For Al4CuRu (P4/mmm), the question was at which biaxial strain in the (001) plane its density would equal 4.404 g/cm³, to within 0.010 g/cm³. Runs with MACE-MPA-0 in MACE were made to answer it. The calculations were restricted to the settings -1, 0, +1 and +2 %, and no other values were accessible.

Starting at 0 %, the first result was 4.545 g/cm³.

The result up to this point had been too high. As stretching a crystal usually lowers its density, +1 % lay on the side that should correct this, and it gave 4.472 g/cm³.

A linear estimate from the last two runs put the target at about +1.9 %, so the next run was made at the nearest available setting, +2 %. It gave 4.400 g/cm³.

The search was therefore finished, having reached 4.404 g/cm³ within the tolerance.